Target: a density of 3.1 g/cm³ ± 0.1 g/cm³ for SrCa (CsCl type). The setting varied is share of Sr replaced by La, and each run is a PBEsol calculation in the unnamed code. The available settings are limited to 0, 25, 50, 75 and 100 %.

Starting at 100 %, the value obtained is 4.0 g/cm³. The first run used a setting at one end of the available range, and its value was too high. Only settings on one side therefore remain, and the next is 75 %, which gives 3.5 g/cm³. On a straight-line estimate the target falls at about 55 %, so the next run is at the nearest setting, 50 %. It gives 3.1 g/cm³. That lies close enough to 3.1 g/cm³, and the search stops after three runs.

All of the runs described above are given in the following table, in the order in which they were made.

```json
[
  {"share replaced (%)": 100, "density (g/cm³)": 4.0},
  {"share replaced (%)": 75, "density (g/cm³)": 3.5},
  {"share replaced (%)": 50, "density (g/cm³)": 3.1}
]
```